## Setting the volume per atom of MgZnGe2O6 (R3) by strain along [11-20] under uniaxial stress

Calculations with rigid-ion Morse in LAMMPS determine at which strain along [11-20] under uniaxial stress the volume per atom of MgZnGe2O6 (R3) reaches 9.85 Å³, to within 0.01 Å³. The accessible settings are limited to -2.4, -1.2, 0, +1.2 and +2.4 %.

The search starts at +1.2 %, which gives 9.88 Å³. The value so far is too high. Since stretching a crystal usually gives it more volume, the next run uses -1.2 %, which gives 9.78 Å³.

The linear estimate from the last two runs is about +0.5 %. The closest setting available is 0 %, which gives 9.83 Å³. Between 0 % and +1.2 % the result crosses 9.85 Å³, yet neither setting falls within tolerance. The nearer of the two is 0 %, giving 9.83 Å³. Interpolating linearly between them gives about +0.5 % for the target.